## Identification of a crystal with a specified ionisation energy among sheets that contain lead

An ionisation energy of 6.7 eV, within 0.1 eV, is to be found among 10 sheets that contain lead. Calculations with HSE06@PBE in GPAW are carried out for one candidate at a time. The structures used here had previously been relaxed with PBEsol.

For each candidate, the band gap has already been calculated. The values are given below.

\begin{tabular}{lr}
\hline
candidate & band gap (eV) \\
\hline
Mg2PbBr6 & 4.2 \\
PbP & 1.0 \\
PbI2 & 3.2 \\
PbPTe3 & 1.5 \\
Pb4SeS3 & 2.1 \\
PbPS3 & 2.9 \\
PbCl2 & 4.0 \\
Pb4Se3S & 1.7 \\
PbSO4 & 5.3 \\
PbPSe3 & 2.1 \\
\hline
\end{tabular}

The choice is guided by a trend seen in earlier results for sheets that contain lead: among them, a larger band gap mostly goes with a higher ionisation energy.

As the first candidate, PbPTe3 is taken. Its ionisation energy comes out as 5.2 eV. A crystal with a larger band gap is needed because the last value is too low. The choice falls on PbI2 (band gap 3.2 eV), which gives 6.7 eV. With this, the crystal that was sought has been found.